At which pressure does the lattice parameter a of ReSnTe2Se2 (Pm) come to 5.7252 Å, within 0.0200 Å? This is determined by calculations with r2SCAN+rVV10 in VASP. The available settings are limited to 0, 1.5, 3 and 4.5 GPa, and no runs are possible in between.

Run 1 at 0 GPa: 6.0821 Å.

Status: the value is too high. It is known that pressure usually shortens the lattice parameters. Setting 3 GPa lies on the side this indicates, and its result is 5.8023 Å.

The last two runs, joined by a straight line, point to roughly 3.8 GPa. Run at 4.5 GPa: 5.7162 Å.

That meets the target of 5.7252 Å within the set tolerance, so no further runs are needed.